The shortest interatomic distance of GaP (zinc blende) as a function of the uniaxial strain along z

At which uniaxial strain along z does the shortest interatomic distance of GaP (zinc blende) reach 2.364 Å, within 0.001 Å? We answer this with a series of PBE calculations in the unnamed plane-wave code. Only the settings -3, -2.5, -1, -0.5, 0, +1, +1.5, +2, +2.5 and +3 % were available for the calculations, and any answer must be drawn from them.

Starting at 0 %, the calculation returns 2.384 Å.
The value so far was too high. Because stretching a crystal usually moves its atoms apart, the next run used -2.5 %, which gave 2.364 Å.
This meets the target of 2.364 Å within the tolerance, and the search stops.